Screening crystals of space group Imm2 that contain arsenic for a target bulk modulus

We seek a crystal with a bulk modulus of 61.67 GPa, within 5.00 GPa, among 12 crystals of space group Imm2 that contain arsenic. Each candidate is calculated in turn with PET-OMAD-S, using UPET 0.3.1.

The volume per atom of every candidate is known from earlier calculations. The following table collects these values.

| candidate | volume per atom (Å³) |
|---|---|
| Ta2Nb4AsP5 | 15.8 |
| Ta2AsP | 16.3 |
| Al3AsP2 | 21.2 |
| Al2InAs3 | 24.5 |
| Ga3AsPN | 17.6 |
| NbBiAs2I2 | 31.0 |
| TaNbBiAs | 19.7 |
| AlInBAs3 | 21.1 |
| AlB4As5 | 15.2 |
| In3SbAsP | 29.2 |
| Al2GaAs2N | 18.1 |
| AlGa4As5 | 22.8 |

For crystals of space group Imm2 that contain arsenic, the bulk modulus has mostly decreased as the volume per atom increased in earlier results. The choice of the next candidate follows this pattern. AlInBAs3 is calculated first. The result is 75.95 GPa. Since the result is too high, a candidate with a larger volume per atom is chosen. AlGa4As5 has a volume per atom of 22.8 Å³ and gives 64.27 GPa. This crystal is therefore the one sought, and the search ends.